# Matching a wanted minimum direct gap within crystals of four elements

Using PBE in the unnamed code, we calculate the minimum direct gap of 9 crystals of four elements one after the other until one of them comes within 0.1 eV of 3.3 eV.

Earlier calculations provide the mean nearest-neighbour distance of every candidate, as summarized in the following table.

| candidate | structure | mean nearest-neighbour distance (Å) |
|---|---|---|
| SrCaGe2O6 | P4/mmm | 2.058 |
| VSn2SbO6 | Amm2 | 1.913 |
| Ba2SrZr3O9 | Pmm2 | 2.249 |
| ZrHfTiO6 | Imm2 | 2.136 |
| Zn3Cd2Te3Se2 | R3m | 2.658 |
| SrLiSbS3 | P2_1/c | 2.583 |
| AlIn2As2P | Imm2 | 2.544 |
| SiGeN2O | P2_1 | 1.707 |
| Lu2Si3N4O3 | P-42_1m | 1.794 |

In crystals of four elements, as earlier results show, the minimum direct gap mostly decreases as the mean nearest-neighbour distance becomes larger. This served as our guide in the search. Our first candidate, AlIn2As2P, gives a minimum direct gap of 0.4 eV. The result is below the target. We therefore pick Lu2Si3N4O3, whose mean nearest-neighbour distance is smaller at 1.794 Å, and obtain 3.3 eV. This is within the tolerance of the target value, so this crystal is the one we wanted and no further candidates need to be checked.